For SiSn (Cm), the biaxial strain in the (001) plane is varied until the calculated mean nearest-neighbour distance equals 2.6650 Å within 0.0005 Å. All runs use PBEsol in GPAW. Calculations are available only at the settings 0, +1, +2 and +3 %.

At 0 %, the first calculation yields 2.6591 Å. The value so far is too low. Since stretching a crystal usually moves its atoms apart, the next run used +2 %, which gave 2.6651 Å. That result is within the tolerance, and the search is complete after two runs. An interpolation between the calculated points places the exact value of 2.6650 Å at roughly +1.97 %.